# Protocol: finding a chosen formation energy within a set of crystals that contain magnesium

The task is to find, among 14 crystals that contain magnesium, one with a formation energy of -0.638 eV/atom ± 0.080 eV/atom. Candidates are calculated one after another with PBEsol in VASP.

Earlier calculations give the mean nearest-neighbour distance for every candidate, as the following table shows.

```
candidate,structure,mean nearest-neighbour distance (Å)
MgGaP2C2,Pmm2,1.92
Mg4CI4,I4/mmm,2.70
Y2MgNiAg,Cmmm,2.78
Mg2Ge,antifluorite,2.75
MgZn3Si2Sn2O12,R3,1.88
Li2MgTl,Heusler,2.89
Mg3PbSe2S2,Cmmm,2.68
MgZn2Te3,Imm2,2.65
LiMg2AlSe4,I-42m,2.46
MgZnBi4O12,Pm,2.09
K2MgC2O6,R-3m,1.63
CaMg14Zr,P-6m2,3.13
MgCdSn4O6,P3m1,2.18
Mg4AsBr4Cl,P-6,2.58
```

For crystals that contain magnesium, earlier results suggest that the mean nearest-neighbour distance and the formation energy mostly rise together. Candidates with a larger mean nearest-neighbour distance are therefore expected to have a higher formation energy. The first candidate is Mg4AsBr4Cl, with a formation energy of -1.303 eV/atom. Since the value is too low, the next crystal should have a larger mean nearest-neighbour distance. The choice is Li2MgTl, at 2.89 Å, and it yields -0.228 eV/atom. Assuming a linear relation through the last two results, the target corresponds to a mean nearest-neighbour distance of about 2.77 Å. The remaining candidate closest to this is Y2MgNiAg, with a mean nearest-neighbour distance of 2.78 Å, and it yields -0.360 eV/atom. Since the value is too high, the next crystal should have a smaller mean nearest-neighbour distance. The choice is MgZn2Te3, at 2.65 Å, and it yields -0.528 eV/atom. The search ends here without a match. From the results so far and the rule that guided the search, the wanted crystal should have a mean nearest-neighbour distance between 2.58 Å and 2.65 Å, but none of the untried candidates falls in that range. The closest result was that of MgZn2Te3, with -0.528 eV/atom.